### Screening crystals that contain germanium by Debye temperature

Which of 10 crystals that contain germanium has a Debye temperature of 346.05 K, within 9.00 K? Debye temperature is calculated one candidate at a time with GFN1-xTB in tblite 0.8.0.

The volume per atom of each candidate is known from earlier calculations.

```
candidate	volume per atom (Å³)
HfSi4GeN8 (P1)	11.3
Si3Ge5 (P-43m)	23.4
Si7Ge3 (R3m)	22.6
Si5Ge4SnC2 (Cm)	19.0
Si3Ge5Sn4 (Cm)	26.1
Si3Ge4Sn2C (R3m)	22.2
GeSnC12 (R3m)	7.5
Si3Ge5Sn2 (Imm2)	24.8
Ge7Sn3 (Imm2)	26.5
GeSn (zinc blende)	28.3
```

In earlier results for crystals that contain germanium, the Debye temperature is mostly lower when the volume per atom is larger. This is used to pick candidates.

1. Run 1 is Si3Ge5Sn4, with Debye temperature at 257.84 K.
2. The value lies below the target, and a candidate with a smaller volume per atom is taken: Si7Ge3 (22.6 Å³), which gives 439.62 K.
3. By a straight line through the last two points, the target lies near 24.4 Å³ in volume per atom. Si3Ge5Sn2 (24.8 Å³) is nearest and gives 302.37 K.
4. Linear estimate from the last two results: volume per atom about 24.1 Å³. Closest remaining is Si3Ge5, at 23.4 Å³, giving 356.46 K.

For the wanted crystal, the search rule and the results so far give a volume per atom between 23.4 Å³ and 24.8 Å³. All untried candidates lie outside this range, so the search ends without a match. Si3Ge5 came closest, at 356.46 K.